Determination of the pressure that yields a prescribed lattice parameter a in NaH (rock salt)

A sequence of runs with r2SCAN in GPAW 26.7.0 is carried out to identify the pressure at which the lattice parameter a of NaH (rock salt) equals 4.57 Å within 0.02 Å. The settings considered here are restricted to 0, 3, 6 and 12 GPa.

The first run, at 12 GPa, yields 4.36 Å. It is known that pressure usually shortens the lattice parameters. With the current value too low, the calculation was therefore repeated at 3 GPa, which yielded 4.64 Å.

From a straight line through the two most recent results, the target is expected at about 5.2 GPa. The run is made at 6 GPa, the nearest available setting, and gives 4.52 Å. The results for 3 GPa and 6 GPa lie on either side of 4.57 Å, and no other settings are available between them. Since both miss the tolerance, the search is concluded without success. The closer result, 4.52 Å, belongs to 6 GPa, and a linear estimate places the target near 4.7 GPa.